Screening crystals that contain gallium by band gap

Among 15 crystals that contain gallium, we look for one with a band gap of 0.50 eV ± 0.09 eV. Candidates are calculated one by one with optB88-vdW in SIESTA 5.4.2. Structures had been relaxed with PBEsol before these calculations. For all candidates, the mean atomic mass is already available:

```
candidate,structure,mean atomic mass (u)
GaIn3O6,Pm,51.02
Sc3GaN4,Pmmm,32.58
GaInSbAs,R3m,95.31
ScGaAgPt,F-43m,104.41
LiGaAgPt,F-43m,94.90
Sr6GaN5,P6_3/mcm,55.46
KScGa8,C2/m,64.18
GaSb3As4,P3m1,91.84
Ta3Ga2,P4/mbm,136.46
Al2Ga4SbAs5,Cm,69.10
Al3Ga2InAs6,Cm,65.40
Ga2O3,C2/m,37.49
Y2ScAl2GaN6,C2,35.87
Ga3SbAs2,C222_1,80.13
AlGa3O6,R3,33.21
```

Guide: among crystals that contain gallium, earlier results link a higher mean atomic mass with a smaller band gap in most cases.

The search starts with Y2ScAl2GaN6, which gives 1.10 eV. Too high, so next a crystal with a higher mean atomic mass: Sr6GaN5, at 55.46 u. It gives 0.48 eV. Sr6GaN5 meets the target of 0.50 eV with 0.48 eV, after two runs.